**Identifying which of the crystals that contain magnesium meets a set elastic constant C13**

Calculations with SevenNet-l3i5 in SevenNet were run on one candidate at a time to find which of 12 crystals that contain magnesium had an elastic constant C13 of 53.8 GPa, within 1.0 GPa.

For each candidate, mean nearest-neighbour distance was available from earlier calculations and is shown here.

```
candidate    structure  mean nearest-neighbour distance (Å)
Mg3SO2           P-3m1                                 2.28
Mg2Cd2SeS3        P3m1                                 2.53
Mg3GaInO6          R3m                                 1.99
CaMg2HgS4          R3m                                 2.70
Mg2Pt3O8          R-3m                                 2.06
MgTaInC          P-6m2                                 2.43
MgZn4Te2Se3        R3m                                 2.55
MgZnSe2           R-3m                                 2.71
Mg3CuS4          P-6m2                                 2.45
Mg5TeS4           I4/m                                 2.54
Mg2PI              R3m                                 2.55
Mg2Mn2Te3Se       P3m1                                 2.86
```

In earlier results for crystals that contain magnesium, a lower elastic constant C13 was mostly found where the mean nearest-neighbour distance was larger. This trend guided the search.

For the first candidate, Mg3GaInO6, the calculated elastic constant C13 was 84.9 GPa.

Since the last result exceeded the target, MgTaInC was tried next, as its mean nearest-neighbour distance of 2.43 Å was larger. It gave 53.9 GPa.

This crystal was within the tolerance of the target, and the search ended after two runs.